We seek the pressure for which the volume per atom of GeO2 (rutile) equals 8.98 Å³ within 0.02 Å³. The calculations are done with PBEsol using VASP. Runs were possible only at the settings 0, 4, 8 and 12 GPa.

We begin at 0 GPa. The result is 9.43 Å³. The result so far is too high. It is known that pressure lowers the volume per atom. The next run therefore uses 8 GPa. It gives 9.12 Å³.

Fitting a straight line to the last two runs points to about 11.6 GPa. We take 12 GPa as the nearest option. The result is 8.99 Å³. The tolerance is met, and the search stops after three runs.